Among 10 films that contain calcium, I looked for one with an ionisation energy of 2.60 eV, within 0.10 eV, calculating the ionisation energy with PBE in GPAW for one candidate at a time. Earlier calculations provide the band gap for all of the candidates, which I list here.

| candidate | crystal structure | film | band gap (eV) |
|---|---|---|---|
| Cs2CaZnBr6(110) | Fm-3m | 15.7 Å | 2.7 |
| CaHCl(11-20) | P6_3/mmc | 7.7 Å | 3.3 |
| CaGaGeH(11-20) | P3m1 | 10.4 Å | 0.5 |
| CaAl2Ge2(11-20) | P-3m1 | 8.4 Å | 0.4 |
| CaHfTeO2(100) | I4mm | 7.6 Å | 1.1 |
| CaMg2ZnO4(001) | – | 9 Å, Ca at the surface | 1.2 |
| CaMg2BiAs(11-20) | – | 10 Å, As at the surface | 0.7 |
| CaGa2GeTe(11-20) | P6_3mc | 4.2 Å | 0.7 |
| Ca4LiGaAs4(010) | Cm | 6.4 Å | 0.4 |
| SrCaGe(001) | Pnma | 18.4 Å | 0.1 |

Among films that contain calcium, a larger band gap has mostly gone together with a higher ionisation energy in earlier results, and this guided the search.

1. The search began with CaMg2BiAs(11-20), which gave 3.89 eV.
2. To bring the value down, the next crystal needed a smaller band gap. I took SrCaGe(001), with 0.1 eV, and the result was 2.53 eV.

The target is met by SrCaGe(001), at 2.53 eV, after two runs in all.